### The effective hole mass across crystals of four elements and the search for a target value

Goal: an effective hole mass of 0.101 mₑ, within 0.020 mₑ, among 8 crystals of four elements. Method: r2SCAN in the unnamed plane-wave code, applied to one candidate after another. The following table lists the band gap of the candidates. All values come from earlier calculations.

```
candidate    structure  band gap (eV)
Al3B2AsP4          R3m           0.80
YAlGaN3           P3m1           1.40
Ca2Mg4Te3S3       C2/m           1.94
Al2Ga2InSb5        R3m           0.40
Mg2Zn2CdTe5       Imm2           1.93
AlGa5Sb2As4         P1           0.71
Al2Au2SeS3          C2           2.24
AlInAg2Te4      P222_1           1.04
```

The trend holds within crystals of four elements. Earlier results link a larger band gap to a larger effective hole mass in most cases. So the band gap guides the choice. We start with Mg2Zn2CdTe5. The result is 0.381 mₑ. Above the target, so we move to a smaller band gap. AlInAg2Te4 (1.04 eV) yields 0.239 mₑ. The last result is too high. So the next candidate has a smaller band gap: AlGa5Sb2As4, at 0.71 eV. It gives 0.117 mₑ. The target was 0.101 mₑ. This crystal meets it, so the search stops here.